### Search for a target minimum direct gap among crystals of three elements

Calculations with r2SCAN in VASP 6.6.1 are used to identify, among 16 crystals of three elements, a crystal with a minimum direct gap of 4.141 eV, within 0.200 eV. Candidates are taken one at a time. The structures used here had been relaxed previously with a separate method, PBEsol.

The candidates and their known mean atomic mass are listed below.

| candidate | structure | mean atomic mass (u) |
|---|---|---|
| ZrSi2O6 | C2 | 27.0 |
| YGaN2 | Pmc2_1 | 46.7 |
| LuGaN2 | R-3m | 68.2 |
| ZrHfO4 | Cmmm | 55.6 |
| Li8TiO6 | R-3 | 13.3 |
| HfGeO4 | P-42_1m | 52.5 |
| In6AsP5 | C222 | 76.6 |
| Al5SbAs4 | R3m | 55.6 |
| HgPb3S4 | R-3m | 118.8 |
| TaNO | P2_1/c | 70.3 |
| In2BrCl | Amm2 | 86.2 |
| InHO2 | Pmn2_1 | 37.0 |
| Al2InN3 | I4/mmm | 35.1 |
| Hf2GeO6 | C222 | 58.4 |
| Mg5ZnS6 | C2/m | 31.6 |
| Zn4PbS5 | R3m | 62.9 |

The choice was guided by a trend found in earlier results for crystals of three elements: where the mean atomic mass is higher, the minimum direct gap is mostly smaller.

The first calculation, for Mg5ZnS6, yields a minimum direct gap of 2.802 eV. To raise the result, a candidate with a lower mean atomic mass is selected: Li8TiO6 (13.3 u), giving 3.988 eV. This crystal is therefore the one sought.